Which pressure gives AlB2N3 (Cmc2_1) the desired mean nearest-neighbour distance

Target: a mean nearest-neighbour distance of 1.593 Å for AlB2N3 (Cmc2_1), within 0.001 Å. Setting: pressure. Method: optB88-vdW in VASP 6.6.1. Calculations are available only at 0, 4, 8, 12 and 16 GPa.

At 0 GPa, the result is 1.614 Å.

Because pressure usually brings the atoms closer together, a result that is too high points to 8 GPa. That setting gives 1.603 Å.

A straight line through the last two points meets the target near 15.3 GPa. We take 16 GPa, the nearest setting, which gives 1.593 Å.

This value is close enough to 1.593 Å. The search is complete after three runs.

Below, the runs appear in the order in which they were carried out.

```
pressure (GPa)  mean nearest-neighbour distance (Å)
0                                             1.614
8                                             1.603
16                                            1.593
```